At which biaxial strain in the (111) plane does the minimum optical phonon frequency of CsCdF3 (cubic perovskite) come to 69.56 cm⁻¹, within 0.70 cm⁻¹? We answer this with PBE calculations in Quantum ESPRESSO. The settings we can compute are limited to 0, +1, +2 and +3 %.

To begin with, we calculate at +3 % and get 59.90 cm⁻¹.

A first run at the outermost setting gave a value that was too low. The only way to go from there is toward the other end, so we tried +2 % next and got 64.60 cm⁻¹.

Following a straight line through the last two runs, the target falls at about +0.9 %. So the next run is at +1 %, the nearest available setting, giving 69.13 cm⁻¹.

That falls within the tolerance, which finishes the search after three runs.